# TiWO5 (Pmn2_1): finding the biaxial strain in the (001) plane that gives a wanted band gap

This entry tracks a search for the biaxial strain in the (001) plane that brings the band gap of TiWO5 (Pmn2_1) to 1.41 eV, within 0.05 eV, using r2SCAN calculations in GPAW. Calculations are available only at the following settings: -2.4, -1.2, 0, +1.2 and +2.4 %.

At 0 %, the starting point, the result is 1.21 eV. Too low so far, and one point is not enough to choose a direction. The second run, at -1.2 %, gives 0.98 eV. A straight line through the last two runs reaches the target at about +1.0 %. The nearest available setting is +1.2 %, which gives 1.43 eV. That meets the target within the tolerance, which ends the search after three runs.